A search of crystals that contain indium for a specified Young's modulus

From 15 crystals that contain indium, a crystal is to be identified whose Young's modulus is 236 GPa, within 8 GPa. The Young's modulus is obtained one candidate at a time from MACE-MPA-0 calculations in MACE.

The values of formation energy from earlier calculations are collected in the following table.

| candidate | structure | formation energy (eV/atom) |
|---|---|---|
| InPbO2 | P4/mmm | -0.9999 |
| GaIn3Cu4O8 | P2/m | -1.3031 |
| Zr2InMo2Te8 | Imm2 | -0.4949 |
| KSrIn3P4 | P-43m | -0.1085 |
| AlIn2As3 | Pm | -0.3062 |
| AlGaInN3 | P3m1 | -0.5633 |
| In3Au2PdSn6 | Cm | -0.0965 |
| Al2InBAs4 | Cm | -0.1080 |
| Sc4InN5 | I4/m | -1.5146 |
| In2Si3O9 | P6_3/mcm | -2.4468 |
| In2O3 | Pbcn | -1.7003 |
| Al2GaIn3As6 | P-4m2 | -0.3230 |
| Al2GaInO6 | P-3m1 | -2.4694 |
| Ga2In4AsP5 | Cm | -0.2876 |
| InNO4 | P3_121 | -0.6330 |

The choice is guided by earlier results for crystals that contain indium: where the formation energy is higher, the Young's modulus mostly takes a smaller value. The first candidate is In2O3, whose Young's modulus comes out as 176 GPa. The value is too low. Taking In2Si3O9 next, whose formation energy is -2.4468 eV/atom and thus lower, gives 120 GPa. The rule of thumb fails for In2Si3O9, whose result moved away from the target. The formation energy is thus not decisive on its own, and further candidates are calculated. To raise the result, the search moves to a lower formation energy: Al2GaInO6, with -2.4694 eV/atom, gives 231 GPa. This crystal is therefore the one sought, and the search ends.